## Which biaxial strain in the (001) plane gives Fe3Co2Ni (P4/mmm) the strain normal to the plane we want

Goal: find the biaxial strain in the (001) plane at which the strain normal to the plane of Fe3Co2Ni (P4/mmm) is 4.5 %, give or take 0.7 %. The calculations are done with PBE in VASP 6.6.1. Only a fixed set of settings is available for runs, namely -3, -1.5, +1.5 and +3 %.

At +1.5 %, the first calculation gives -2.3 %. So far the result is too low. The physics helps here: a crystal that is stretched in a plane usually gets thinner across it. Following that, we go to -1.5 %, which gives 2.4 %.

Drawing a straight line through the last two results puts the target near -2.8 %. We run the closest setting, -3 %, and get 6.1 %. No setting hits the target here. -3 % and -1.5 % sit next to each other and their results bracket 4.5 %, yet both miss the tolerance. The nearest one is -3 %, at 6.1 %, and interpolating linearly between them puts the target at roughly -2.4 %.